The goal is a mean nearest-neighbour distance of 2.0802 Å, within 0.0100 Å. The candidates are 11 crystals that contain oxygen. We compute them one by one using PBEsol in SIESTA 5.4.2.

The mean atomic mass is available for all candidates. Here are the values:

| candidate | structure | mean atomic mass (u) |
|---|---|---|
| ScIn3O6 | Cm | 48.5 |
| ScAlO3 | R32 | 24.0 |
| Al2GaInO6 | P-6m2 | 33.5 |
| HfTiO4 | I-4m2 | 48.4 |
| BaZr2SnO6 | P4/mmm | 53.4 |
| ZrHf3O8 | P4/mmm | 62.9 |
| BaTiO3 | Amm2 | 46.6 |
| Hf2SiGeO8 | C2/m | 48.8 |
| SrNiO2 | Cmcm | 44.6 |
| PbZrO3 | cubic perovskite | 69.3 |
| VGaO4 | Cmmm | 30.8 |

Among crystals that contain oxygen, earlier results link the two properties. A higher mean atomic mass mostly comes with a larger mean nearest-neighbour distance. That guides the next choice. First up is ScAlO3, which gives 1.9600 Å. Too low. We move to Al2GaInO6, whose mean atomic mass is higher at 33.5 u. That gives 1.9878 Å. Draw a straight line through the last two results. It puts the target at a mean atomic mass of about 65.1 u. Of the crystals left, ZrHf3O8 comes nearest, at 62.9 u. It gives 2.1830 Å. Fit a line through the two latest results. It suggests a mean atomic mass of roughly 47.4 u. Among the rest, BaTiO3 is closest with 46.6 u. That gives 2.0763 Å. That is close enough to the target. This crystal is the one, and it took four runs to find.